The goal is a transverse speed of sound of 4.24 km/s, within 0.09 km/s, among 10 crystals of three elements. We calculate candidates one by one with PBEsol in the unnamed code.

We start from the mean atomic mass, already known for all candidates:

```
candidate  structure  mean atomic mass (u)
TiFe2O4       spinel                  31.9
BaPt4Si4        I4/m                 114.4
TiTa3Si2        Fmm2                 107.8
Cu2AgRh       P4/mmm                  84.5
RuWN2           P3m1                  78.2
Ba2Nb2O7        C2/m                  52.0
Ge3TeSe2        C2/c                  83.9
Y2AlN3          Immm                  41.1
GaPO4         C222_1                  27.4
Mg2ZnO3       P2_1/m                  27.0
```

The choice of candidates follows earlier results for crystals of three elements, in which those with a higher mean atomic mass mostly show a lower transverse speed of sound. We start with RuWN2, which gives 2.71 km/s. This is too low, so we move to a crystal with a lower mean atomic mass: Mg2ZnO3, with 27.0 u. It gives 4.59 km/s. The result is too high. Next comes Y2AlN3, whose mean atomic mass is higher at 41.1 u, and it yields 4.30 km/s. The search therefore ends with this crystal as the one we are looking for.